**Target minimum direct gap within crystals of space group Pm**

The question is which of 10 crystals of space group Pm has a minimum direct gap of 1.402 eV, within 0.040 eV. The minimum direct gap is calculated for one candidate at a time with rev-vdW-DF2 in Quantum ESPRESSO. For each candidate, the mean atomic mass is known in advance:

| candidate | mean atomic mass (u) |
|---|---|
| CrMo3O12 | 33.24 |
| Mo4Te5SeS2 | 97.07 |
| Mo4Te4Se3S | 96.93 |
| Sn8Te2Se3S3 | 96.12 |
| PtSnSe2S2 | 89.31 |
| GeBiSbTe4 | 130.54 |
| W4Te7S | 138.38 |
| WMo3Te6Se2 | 116.27 |
| WMoTe3Se | 123.59 |
| WMoSe2S2 | 83.64 |

For crystals of space group Pm, the mean atomic mass and the minimum direct gap tend to move in opposite directions. A higher mean atomic mass usually means a smaller minimum direct gap. The search uses this pattern. First, Mo4Te4Se3S is calculated. It gives 0.938 eV. The value is too low. The search moves to a lower mean atomic mass. For CrMo3O12, with 33.24 u, the result is 1.428 eV. This crystal meets the target of 1.402 eV. The search ends here.